Here the strain along [11-20] under uniaxial stress serves as the setting to be tuned. The goal is a volume per atom of 9.96 Å³ for HfTi4N5 (R-3m), within 0.01 Å³, as calculated with PBE in the unnamed code. The available runs cover the settings -1.5, -0.75, 0, +0.75 and +1.5 %. No other setting can be run.

The first run, at +1.5 %, gives 10.12 Å³.

The value obtained so far was too high. It is known that stretching a crystal usually gives it more volume. The next run therefore used 0 %, on the side this points to. It gave 10.04 Å³.

The last two runs suggest, by a linear estimate, a setting of about -1.50 %. The closest available one is -1.5 %. It gives 9.96 Å³.

This value is within the tolerance. The search ends after three runs.